**Dependence of the volume per atom of GaN (zinc blende) on share of N replaced by P**

The aim is the share of N replaced by P that brings the volume per atom of GaN (zinc blende) to 13.941 Å³ within 0.500 Å³. The calculations use PBE in VASP. Calculations are available only at 0, 25, 50, 75 and 100 %.

At 50 %, the first calculation yields 15.971 Å³. The value is too high. One run cannot indicate the direction, so we add a second run at 100 %, which gives 20.860 Å³. A straight line through the last two runs reaches the target at about 29 %. The nearest available setting, 25 %, gives 13.828 Å³. This result lies within the tolerance, which ends the search after three runs.